The question here is at which biaxial strain in the (100) plane the volume per atom of RbK5Cl6 (C2/m) reaches 32.6 Å³, to within 0.1 Å³. We answer it with PET-MAD-S 1.6 calculations in UPET 0.3.1. Any answer must be taken from the settings that can actually be run, which are 0, +0.75, +1.5 and +2.25 %.

The search begins with a run at +0.75 %, giving 32.2 Å³.

So far the result is too low, and we know that stretching a crystal usually gives it more volume. That points to +2.25 % as the next setting. It gives 32.6 Å³. The result lies within the tolerance, which ends the search after two runs.